**Target lattice parameter c for TiSnPb2O6 (Pmm2): a search over the pressure**

This section describes how I searched for the pressure at which the lattice parameter c of TiSnPb2O6 (Pmm2) equals 4.10 Å within 0.01 Å, with calculations at the PBEsol level in SIESTA. Only 0, 2, 4, 6 and 8 GPa can be used as settings.

I started at 0 GPa, which gives 4.18 Å. At this point the result was too high. It is known that pressure usually shortens the lattice parameters, so the next run used 2 GPa and gave 4.14 Å. A straight line through the last two runs reaches the target at about 4.0 GPa. The nearest available setting is 4 GPa, which gives 4.10 Å. This falls within the tolerance, which ends the search after three runs.